Calculations with SevenNet-0 in SevenNet, performed for one candidate at a time, were used to find which of 12 crystals that contain indium has a Young's modulus of 143.7 GPa, within 6.0 GPa.

Values of the formation energy from earlier calculations are available for all candidates and are collected in the table below.

| candidate | structure | formation energy (eV/atom) |
|---|---|---|
| MgZnIn4N4F4 | F-43m | -0.797 |
| Y2Al2GaInN6 | P1 | -1.021 |
| Al2In2Sb2PN | P3m1 | -0.087 |
| Ga3In3Sb3AsP2 | Pm | -0.176 |
| Sc2AlInN4 | P4/mmm | -1.105 |
| Mg2GaIn3O8 | R-3m | -1.949 |
| In6Sb2AsP3 | Cm | -0.151 |
| Ga3InSb4 | Amm2 | -0.127 |
| ScInO3 | P2/m | -2.436 |
| In8Cu5Au3 | P-3m1 | -0.086 |
| ScNbInC | P6_3mc | -0.602 |
| AlGa3In2N6 | P3m1 | -0.405 |

Among crystals that contain indium, a higher formation energy has mostly gone with a lower Young's modulus in earlier results. The search was guided by this relation.

We began with In8Cu5Au3, whose Young's modulus comes out as 40.9 GPa.

Being too low, the value calls for a lower formation energy. For Sc2AlInN4, with -1.105 eV/atom, the result is 284.6 GPa.

Assuming a linear relation between the last two points, the target corresponds to a formation energy of roughly -0.516 eV/atom. Among the candidates left, ScNbInC is closest at -0.602 eV/atom, and it yields 106.6 GPa.

From the last two results, a straight line meets the target at a formation energy of roughly -0.707 eV/atom. Among those left, MgZnIn4N4F4 is nearest with -0.797 eV/atom, and its result is 68.0 GPa.

The result for MgZnIn4N4F4 moved away from the target, contrary to the rule of thumb, so the formation energy is evidently not the only factor. The search continues. Next, Y2Al2GaInN6 was chosen for its lower formation energy of -1.021 eV/atom, since the previous value was too low. It yields 147.0 GPa.

No other candidates were needed, because this crystal meets the target of 143.7 GPa within the tolerance.